**A crystal with the target maximum zone-centre phonon frequency without LO shift among crystals with the Heusler structure**

The question is which of 9 crystals with the Heusler structure reaches a maximum zone-centre phonon frequency without LO shift of 281.34 cm⁻¹ within 5.00 cm⁻¹. Each candidate gets its own PET-OMat-S calculation in UPET 0.3.1. The volume per atom of each candidate is known from earlier calculations:

| candidate | volume per atom (Å³) |
|---|---|
| Li2AlAg | 15.4 |
| CaCdPt2 | 19.4 |
| In2NiSn | 22.0 |
| TiMn2Mo | 13.1 |
| AlNi2W | 12.9 |
| Co2MoGe | 12.7 |
| LaMgAg2 | 23.9 |
| VNi2Pb | 14.5 |
| AlNi2Ru | 12.4 |

In earlier results for crystals with the Heusler structure, the volume per atom and the maximum zone-centre phonon frequency without LO shift mostly move in opposite directions, with a larger volume per atom usually meaning a lower maximum zone-centre phonon frequency without LO shift. This guides my choice.

The first candidate is In2NiSn, and its maximum zone-centre phonon frequency without LO shift comes out as 108.02 cm⁻¹.

Too low, so I move to a smaller volume per atom and pick TiMn2Mo (13.1 Å³). The result is 273.89 cm⁻¹.

Going by a straight line through the last two results, the target lies near a volume per atom of 12.7 Å³. The closest remaining candidate is Co2MoGe, at 12.7 Å³, which gives 189.70 cm⁻¹.

With Co2MoGe the value went the wrong way, contrary to the rule of thumb. The volume per atom alone does not decide it, and I go on. To bring the value up I go to a smaller volume per atom: AlNi2Ru at 12.4 Å³ gives 281.42 cm⁻¹.

This crystal meets the target within the tolerance, and I stopped after four runs.